# Picking out one of the crystals that contain mercury by its minimum direct gap

Out of 10 crystals that contain mercury, which one has a minimum direct gap of 0.32 eV within 0.03 eV? Candidates are calculated one at a time with LDA (VWN) in FLEUR to answer this. The geometries used here come from an earlier relaxation with PBEsol.

The mean atomic mass, known beforehand for all candidates, is given in the table below.

| candidate | structure | mean atomic mass (u) |
|---|---|---|
| ZnCd2HgS4 | P3m1 | 77 |
| Ta2Hg2O7 | Fd-3m | 80 |
| Cd2HgS3 | P3m1 | 87 |
| Zn3Hg2SeS4 | Imm2 | 80 |
| Zn3HgSeS3 | P3m1 | 71 |
| Cd3Hg2S5 | I-4m2 | 90 |
| Cd3HgSeS3 | P3m1 | 89 |
| Zn5HgS6 | P3m1 | 60 |
| Cd2HgF6 | P-3m1 | 60 |
| Mg2HgS3 | P3m1 | 58 |

In earlier results for crystals that contain mercury, those with a higher mean atomic mass have mostly had a smaller minimum direct gap, and this guides the choice here.

Cd3HgSeS3 was calculated first and gives a minimum direct gap of 0.22 eV. The value falls short, so the next choice is Cd2HgS3, whose mean atomic mass of 87 u is lower. Its result is 0.20 eV. This is a step away from the target for Cd2HgS3, which the rule of thumb did not predict, so the mean atomic mass is not the whole story. The search continues with the remaining candidates. Being too low, this calls for a candidate with a mean atomic mass that is lower. Zn3Hg2SeS4, at 80 u, gives 0.34 eV. That matches the target of 0.32 eV, and the search ends after three runs.